### Finding the strain along [110] under uniaxial stress that gives BeSe (zinc blende) the wanted Poisson's ratio

Question: which strain along [110] under uniaxial stress brings the Poisson's ratio of BeSe (zinc blende) to 0.218, within 0.001? We use PBEsol calculations in Quantum ESPRESSO to find out. Only the settings -2.4, -1.2, 0, +1.2 and +2.4 % can be used for the runs.

We start at 0 %. The result is 0.226. This is too high. One run does not show which way to go. So we make a second run at -2.4 %. It gives 0.234.

A straight line through the last two runs reaches the target at about +2.4 %. The nearest available setting is +2.4 %. It gives 0.218. This is within the tolerance, so the search ends.